The aim is to identify, among 10 crystals that contain phosphorus, a crystal whose volume per atom is 15.6 Å³ within 0.7 Å³. Candidates are calculated sequentially with MACE-MPA-0, using MACE 0.3.16.

The candidates and their known mean atomic mass are listed below.

```
candidate            mean atomic mass (u)
Fe3PO7 (R3m)                         28.2
SrHgPCl (Pmm2)                       88.7
Al2GaB3P3N3 (P31m)                   24.3
NiP4C3 (I-42m)                       27.3
In3BP2N2 (P-4m2)                     55.7
In4SbAs2P (Amm2)                     95.2
CsP2 (cubic Laves)                   65.0
MgZn2P2 (P-3m1)                      43.4
Mg4PbAs2P2 (P4/mmm)                  57.4
AlGaB2P4 (P-42m)                     30.3
```

The selection relies on a trend seen in earlier results for crystals that contain phosphorus: a higher mean atomic mass mostly accompanies a larger volume per atom. Starting with Al2GaB3P3N3, the calculated volume per atom is 11.9 Å³. This is below the target, so a crystal with a higher mean atomic mass is taken next: MgZn2P2, with a mean atomic mass of 43.4 u. It gives 17.9 Å³. From the last two results, a linear estimate locates the target at a mean atomic mass of about 36.1 u. AlGaB2P4, at 30.3 u, is the closest candidate left and gives 15.7 Å³. This meets the target within the tolerance, and the crystal sought is thus identified.